Screening crystals that contain gallium for a required bulk modulus

The task is to find which of 13 crystals that contain gallium has a bulk modulus of 53 GPa, within 5 GPa. The bulk modulus is computed with r2SCAN in the unnamed code, one candidate at a time.

The table below lists the volume per atom of each candidate, taken from earlier calculations.

| candidate | volume per atom (Å³) |
|---|---|
| GaIn3O6 (R-3) | 12.39 |
| Ga2SbAs (Pmc2_1) | 25.68 |
| ScGaIn2O6 (P-6m2) | 12.16 |
| ThGa (Cmcm) | 25.73 |
| YGaN2 (P4/mmm) | 12.60 |
| Ga3AlAs4 (P-4m2) | 22.78 |
| GaIn3As2P2 (Pm) | 25.58 |
| Ga3InN4 (P3m1) | 12.39 |
| GaNi5P (P4/mmm) | 11.25 |
| Lu2Ga8Cu (P4/mmm) | 17.56 |
| ScAl3Ga2N6 (P3m1) | 11.37 |
| AlGa2In3N6 (P31m) | 13.27 |
| GaInTe3 (R32) | 30.35 |

In earlier results for crystals that contain gallium, candidates with a larger volume per atom mostly showed a lower bulk modulus. That trend guides the selection here.

First up is Ga2SbAs, with a calculated bulk modulus of 61 GPa. Too high. We move to a crystal with a larger volume per atom, namely ThGa (25.73 Å³), which gives 81 GPa. The rule of thumb failed for ThGa, whose result moved away from the target. Volume per atom is only part of the picture, and the search goes on. To bring the value down toward the target, we try a larger volume per atom. GaInTe3, at 30.35 Å³, gives 50 GPa. That meets the requirement, and this crystal is the one the search was after. The search took three runs.